The elastic constant C12 of crystals of space group R-3m: a search for a given value

To identify which of 12 crystals of space group R-3m reaches an elastic constant C12 of 68 GPa within 4 GPa, the elastic constant C12 is calculated candidate by candidate with MACE-MPA-0 as implemented in MACE 0.3.16.

As a starting point, the volume per atom of each candidate, as determined in earlier calculations, is shown below.

| candidate | volume per atom (Å³) |
|---|---|
| Cd2Pb3Te4Se | 31.57 |
| TiSi5N8 | 8.92 |
| TiSnN2 | 12.93 |
| La2AgAu4Pb | 24.12 |
| FePd | 14.09 |
| La2GaAgAu4 | 23.04 |
| CoCu | 11.45 |
| Mg2ZnPt3 | 16.87 |
| Mg2SeS | 19.24 |
| Al2NiB6 | 8.23 |
| Ti3V2CN4 | 9.38 |
| YGaN2 | 12.18 |

Among crystals of space group R-3m, a larger volume per atom has been found in earlier results to go mostly with a lower elastic constant C12, and the selection was guided accordingly. For CoCu, the first crystal calculated, the elastic constant C12 comes out as 149 GPa. To lower the result, a crystal with a larger volume per atom is selected: La2AgAu4Pb (24.12 Å³). Its calculation yields 60 GPa. A straight line through the last two results places the target at a volume per atom of about 22.98 Å³. Of the remaining candidates, La2GaAgAu4 comes nearest (23.04 Å³) and gives 70 GPa. This crystal meets the target within the tolerance and is thus the one being looked for.